Worked example: which biaxial strain in the (001) plane yields the wanted density for MnNi3Pt3Ru (P4mm)

We want the biaxial strain in the (001) plane at which MnNi3Pt3Ru (P4mm) has a density of 14.039 g/cm³. A deviation of up to 0.020 g/cm³ is acceptable. The calculations use PBE in VASP. Runs are possible only at the settings 0, +1, +2 and +3 %.

At 0 %, the calculation gives 14.090 g/cm³. The value so far is too high. We know that stretching a crystal usually lowers its density. This tells us which side to search. The next setting is +2 %, and it gives 13.887 g/cm³. The results at 0 % and +2 % bracket the target. The next run is at +1 %, between the two. This gives 13.984 g/cm³. We cannot hit 14.039 g/cm³ with any available setting. The two neighbours 0 % and +1 % bracket it, but both fall outside the tolerance. The closer one is 0 %, which gives 14.090 g/cm³. By linear interpolation, the target corresponds to about +0.5 %.